### Change in volume per atom across point defects in crystals that contain silicon: a targeted search

Target: a change in volume per atom of 4.064 % ± 0.200 %. Candidates: 10 point defects in crystals that contain silicon. Method: rVV10, the unnamed code, one candidate per run. Earlier calculations give the following values of distance to the site's neighbours for the candidates.

| candidate | crystal structure | defect | mean distance to neighbours (Å) |
|---|---|---|---|
| InSiTe3 | P-31m | Bi-doped, cell of 30 atoms | 2.707 |
| SiTe2 | CdI2 type | 25% Au | 2.835 |
| CuSiO3 | Pmma | Bi-doped, cell of 30 atoms | 2.155 |
| YSiTe3 | P-31m | Cl-doped, cell of 30 atoms | 2.726 |
| MgSiTe3 | R3m | Bi-doped, cell of 35 atoms | 3.126 |
| NiSi2 | fluorite | Mo-doped, cell of 48 atoms | 2.481 |
| SiBi4Te7 | P-3m1 | Sb-doped, cell of 48 atoms | 3.203 |
| SiSe2 | Ibam | In-doped, cell of 48 atoms | 2.628 |
| SiSnS4 | P-4m2 | Br-doped, cell of 24 atoms | 2.478 |
| SiS2 | P2_1/c | Ga-doped, cell of 36 atoms | 2.312 |

Among point defects in crystals that contain silicon, earlier calculations indicate that a larger distance to the site's neighbours usually goes with a smaller change in volume per atom, and the search is guided accordingly. The calculation of Br-doped SiSnS4, as first candidate, yields 2.653 %. Too low. Moving to a smaller distance to the site's neighbours, the search takes Ga-doped SiS2, whose distance to the site's neighbours is 2.312 Å, and obtains 0.033 %. Deviation from the rule for Ga-doped SiS2: result further from target. The distance to the site's neighbours is not all that counts. Search continued. Since the value lies below the target, Bi-doped CuSiO3 is chosen for its smaller distance to the site's neighbours of 2.155 Å. Its result is 4.040 %. The crystal sought has thus been found, and the search is complete.